# Determination of the thickness of a film with (11-20) faces at which AlGaBAs3 (P3m1) attains a prescribed electron affinity

The aim is to find the thickness of a film with (11-20) faces that brings the electron affinity of AlGaBAs3 (P3m1) to 4.216 eV, within 0.030 eV. This is done by a sequence of calculations with PBE in GPAW 26.7.0. Relaxation of the crystal structures had been carried out with r2SCAN before the present calculations were made. The settings open to calculation are restricted to 3.8, 5.8, 7.7 and 9.6 Å.

At 5.8 Å, the first run yields 4.090 eV. This falls short of the target, but one run alone does not reveal how the value responds to the setting. A second run at 9.6 Å gives 4.203 eV. This value lies within the tolerance of the target, so the search is concluded after two runs.